Aim: find the thickness of a film with (100) faces at which NiPd (Pmmn) has a mean nearest-neighbour distance of 2.5230 Å, within 0.0007 Å. Calculations with EAM in LAMMPS 22 Jul 2025. The calculations can be done at 5.4, 6.7, 8.1 and 9.4 Å and at no other settings.

Starting at 8.1 Å, the result is 2.5345 Å.
Above target. To find the direction, a second run at 6.7 Å: 2.5333 Å.
Right direction, too short a step. Run at 5.4 Å: 2.5233 Å.
The target was 2.5230 Å, and this result is within tolerance. Done.